The share of Hf replaced by Zr at which the mean nearest-neighbour distance of HfO2 (Pca2_1) reaches 2.0567 Å within 0.0007 Å is sought. It is determined by PBEsol calculations with VASP 6.6.1. Results can be obtained at 0, 25, 50, 75 and 100 % and at no intermediate or additional settings.

Starting at 100 %, the result is 2.0680 Å. A result above the target was obtained at the very first setting, which lay at one end of the range. Only one direction was therefore left open, and 75 % was run next, giving 2.0644 Å. A linear estimate from the last two runs puts the target near 22 %. At 25 %, the closest setting available, 2.0569 Å is obtained. Since the target is reached within the tolerance, the search is complete.